Screening gold-doped crystals for a given substitution energy

Here 12 gold-doped crystals are screened for a substitution energy of 2.234 eV, within 0.100 eV. The substitution energy of each candidate is computed separately with PBEsol in GPAW 26.7.0. The distance to the site's neighbours of each candidate is known from earlier calculations. The following table lists these values.

```
candidate   crystal structure                      defect  mean distance to neighbours (Å)
AlCu                NiAs type  Au-doped, cell of 36 atoms                            2.731
Cu                        fcc  Au-doped, cell of 27 atoms                            2.595
NiPtIr2Si4                 Pm  Au-doped, cell of 32 atoms                            2.636
Co8Si7Ge                   R3  Au-doped, cell of 32 atoms                            2.633
PdPtSi                  I-4m2  Au-doped, cell of 24 atoms                            2.518
Zr2Rh                  I4/mcm  Au-doped, cell of 24 atoms                            2.827
Y2NiPdBi2                 R3m  Au-doped, cell of 24 atoms                            2.912
Al2CoO4                spinel  Au-doped, cell of 28 atoms                            2.137
Cs2PtC2                 P-3m1  Au-doped, cell of 30 atoms                            1.989
AlAg                     R-3m  Au-doped, cell of 32 atoms                            2.848
Al3NiCu                 P-3m1  Au-doped, cell of 30 atoms                            2.667
PdTe                NiAs type  Au-doped, cell of 32 atoms                            2.849
```

Earlier results for gold-doped crystals point to a relation between distance to the site's neighbours and substitution energy. A larger distance to the site's neighbours mostly comes with a lower substitution energy. The search is guided by this relation. The first candidate is Au-doped Al2CoO4. Its substitution energy comes out as 3.183 eV. Since the result is too high, Au-doped Cu is chosen next for its larger distance to the site's neighbours of 2.595 Å. It yields 0.008 eV. Being below the target, this calls for a candidate with a smaller distance to the site's neighbours. Au-doped PdPtSi, at 2.518 Å, gives 1.396 eV. The search closes here without a result. The rule that guided it, applied to the values obtained, calls for a distance to the site's neighbours from 2.137 Å to 2.518 Å. No untried candidate lies in that range. Of the crystals computed, Au-doped PdPtSi came closest, with 1.396 eV.